### Locating a target effective electron mass among crystals that contain lithium

Among 9 crystals that contain lithium, one with an effective electron mass of 0.595 mₑ, within 0.020 mₑ, is sought. Candidates are calculated one at a time with LDA in VASP. Structural relaxation had been carried out separately, with r2SCAN.

The following table gives, for each candidate, the minimum direct gap obtained in earlier calculations.

| candidate | structure | minimum direct gap (eV) |
|---|---|---|
| NaLiY2S4 | Cm | 1.71 |
| LiGaSe2 | I-42d | 2.00 |
| NaLiY2Se4 | Cm | 1.40 |
| LiBiO3 | R-3 | 1.45 |
| NaLiY2Te4 | Cm | 0.97 |
| LiTaO3 | R-3 | 4.42 |
| Li2TaNbO6 | R-3 | 2.82 |
| Li2GeF6 | P321 | 6.40 |
| LiYS2 | I-42d | 2.98 |

Among crystals that contain lithium, a larger minimum direct gap has mostly come with a larger effective electron mass in earlier results, which guides the selection. For LiGaSe2, the first candidate, the effective electron mass comes out as 0.226 mₑ. Since the result is too low, Li2TaNbO6 is taken next, with its larger minimum direct gap of 2.82 eV. It gives 0.595 mₑ. The result meets the target of 0.595 mₑ within the tolerance, so this is the crystal sought.